Our aim was to tune the share of Te replaced by Se until the mean nearest-neighbour distance of Te (P3_121) came within 0.02 Å of 2.54 Å. All runs were done in the unnamed code with LDA. The runs were limited to 0, 33.3, 66.7, 83.3 and 100 %, so no other settings were available to us.

At 83.3 %, the result is 2.49 Å. This is too low, and one run cannot tell us which way to go, so we tried 33.3 % next. It gives 2.70 Å. Drawing a straight line through the last two results puts the target near 71 %, so we ran the closest available setting, 66.7 %, and got 2.55 Å. This meets the target of 2.54 Å within the tolerance, which ends the search.

All of the runs described so far are summarised in the table below, in the order in which they were made.

| share replaced (%) | mean nearest-neighbour distance (Å) |
|---|---|
| 83.3 | 2.49 |
| 33.3 | 2.70 |
| 66.7 | 2.55 |